The maximum atomic spin moment is calculated with LDA in FLEUR MaX-R8.1 for one candidate at a time, until one of 14 crystals that contain rhodium gives 2.77 μB within 0.10 μB. The crystal structures were relaxed with PBEsol before these calculations.

The density of states near the Fermi level of each candidate is known from earlier calculations and is listed below.

```
candidate           DOS within 0.2 eV of the Fermi level (states/eV per atom)
FeCoPdRh (Pmmm)                                                         1.179
PrIn5Rh (P4/mmm)                                                        1.708
Fe2CoRh (Cmmm)                                                          1.118
Al3CoNiRh (P4mm)                                                        0.535
CoRhMo6 (Pm-3)                                                          1.301
MnRh2Sn (Heusler)                                                       0.558
Co2Rh (CdI2 type)                                                       1.482
Co3Rh (P-6m2)                                                           1.350
NiPd2Rh (Pmm2)                                                          1.920
CeIn3Cd2Rh (P-4m2)                                                      1.214
NiRh (R-3m)                                                             1.989
CuRh (WC type)                                                          1.448
GdIn5Rh (P4/mmm)                                                        0.446
CeIn3Hg2Rh (P-4m2)                                                      1.182
```

In choosing among the candidates, use is made of the observation that, for crystals that contain rhodium, a higher density of states near the Fermi level mostly goes with a smaller maximum atomic spin moment. First, PrIn5Rh is calculated. Its maximum atomic spin moment is 2.04 μB. Since the value is too low, Co2Rh is calculated next for its lower density of states near the Fermi level of 1.482 states/eV per atom. The result is 1.61 μB. The result for Co2Rh moved away from the target, against the rule of thumb, so the density of states near the Fermi level is not all that counts. The search is continued. Since the value is too low, CeIn3Hg2Rh is calculated next for its lower density of states near the Fermi level of 1.182 states/eV per atom. The result is 0.56 μB. The value for CeIn3Hg2Rh departs from the target despite the rule of thumb, indicating that the density of states near the Fermi level is not decisive by itself. The search proceeds. Since the value is too low, MnRh2Sn is calculated next for its lower density of states near the Fermi level of 0.558 states/eV per atom. The result is 3.62 μB. Since the value is too high, Fe2CoRh is calculated next for its higher density of states near the Fermi level of 1.118 states/eV per atom. The result is 2.82 μB. The search among the crystals ends here, since this one fulfils the condition.